Which of these 10 crystals that contain phosphorus reaches a bulk modulus of 49.34 GPa within 5.00 GPa? Running them in turn with SevenNet-0 in SevenNet 0.13.0. Earlier calculations give the volume per atom of each candidate. They are listed below.

```
candidate            volume per atom (Å³)
Li2Mg2PN (R3m)                     13.918
Ta2V2Si4AsP3 (I4mm)                14.577
In2SbP (P4/mmm)                    24.961
Ga5Sb2As2P (R3m)                   25.421
In8Sb3As2P3 (Pm)                   30.845
Al3Ga2As4P (R3m)                   23.048
AlGa4P2N3 (Cm)                     15.202
Ta2Nb2WMoP6 (Amm2)                 15.449
Al3InBP5 (Cm)                      19.615
Al4As3P (Pm-3m)                    18.055
```

We pick using a trend seen before in crystals that contain phosphorus. Those with a larger volume per atom mostly have a lower bulk modulus. The trend is not assumed beyond crystals that contain phosphorus.

Al3Ga2As4P first. Result: 67.48 GPa.

Over target, so larger volume per atom next. Candidate Ga5Sb2As2P, volume per atom 25.421 Å³. Result: 48.34 GPa.

This is the crystal we were looking for. The search ends.